Which of 11 crystals of space group P6_3mc has a formation energy of -0.44 eV/atom, to within 0.03 eV/atom? The formation energy is calculated with rev-vdW-DF2 in Quantum ESPRESSO, one candidate at a time.

The following table lists the volume per atom of the candidates, as found in earlier calculations.

\begin{tabular}{lr}
\hline
candidate & volume per atom (Å³) \\
\hline
WTeS & 21.3 \\
ZnIn2S4 & 23.1 \\
LaTeCl & 33.4 \\
ReTeS & 20.7 \\
PbS & 26.9 \\
GeSn4C3 & 19.0 \\
BiTeCl & 33.1 \\
MoTeS & 21.2 \\
SnTe2 & 31.4 \\
ReSeS & 18.5 \\
TiTe2 & 27.3 \\
\hline
\end{tabular}

For crystals of space group P6_3mc, earlier results indicate that the formation energy is mostly lower where the volume per atom is larger. We let this steer the search. The first candidate is LaTeCl, whose formation energy comes out at -1.96 eV/atom. The target has not been reached, and so the next choice is ReTeS, with a smaller volume per atom (20.7 Å³). This gives -0.06 eV/atom. The straight line through the last pair of results reaches the target at a volume per atom of about 23.2 Å³. We therefore take ZnIn2S4, whose volume per atom is 23.1 Å³, and find -0.67 eV/atom. From a linear estimate, a volume per atom of about 22.2 Å³ should hit the target. Of the remaining crystals, WTeS is closest at 21.3 Å³, and its result is -0.43 eV/atom. This is the crystal we were looking for, so the search ends here.